Biaxial strain in the (001) plane as a control on the volume per atom of ZrHf3O8 (P-42m)

We ask at which biaxial strain in the (001) plane the volume per atom of ZrHf3O8 (P-42m) reaches 10.95 Å³, within 0.01 Å³, and answer this with PBEsol calculations in VASP. No settings other than -0.5, 0, +0.5 and +1 % were considered in the runs.

The first run, at 0 %, gives 10.87 Å³. The current value is too low, and the physics offers a clear guide here: stretching a crystal usually gives it more volume. Following this, the search turns to +0.5 %, where the value is 10.95 Å³. That result is close enough to the target, so no further runs are needed. In total the search took two runs.